This workflow searches for the biaxial strain in the (100) plane that brings the mean nearest-neighbour distance of Al2GaInO6 (Cm) to 1.844 Å (tolerance 0.002 Å). Each run is a MACE-MPA-0 calculation in MACE 0.3.16. Runs are possible at 0, +1.5, +3 and +4.5 % and at no other setting.

Starting at +1.5 % gives a value of 1.851 Å. Because stretching a crystal usually moves its atoms apart and the current value is too high, the workflow selects 0 % as the next setting. It returns 1.840 Å. Between 0 % and +1.5 %, which are neighbours among the available settings, the result passes through 1.844 Å without either run landing within the tolerance. The closest result is 1.840 Å, from 0 %. Interpolating linearly gives an estimate of about +0.5 %.